Finding the share of Ga replaced by Sn that gives AlGa (R-3m) the wanted lattice parameter a

The question is simple to state: what share of Ga replaced by Sn gives AlGa (R-3m) a lattice parameter a of 2.927 Å, to within 0.003 Å? Calculations with MACE-MPA-0 in MACE 0.3.16 provide the answer. I can only run the calculation at the following settings: 0, 6.25, 12.5 and 25 %.

I begin at 12.5 %, which gives 2.958 Å. Since the result lies above the target and one run says nothing about the direction, I add a run at 0 %, which gives 2.922 Å. The runs at 0 % and 12.5 % bracket the target. A run at 6.25 %, in between, gives 2.936 Å. Between the neighbouring settings 0 % and 6.25 % the result passes 2.927 Å, but neither of them comes within the tolerance. Of the two, 0 % is closer, giving 2.922 Å. If I draw a straight line between them, it meets the target at roughly 2.2 %.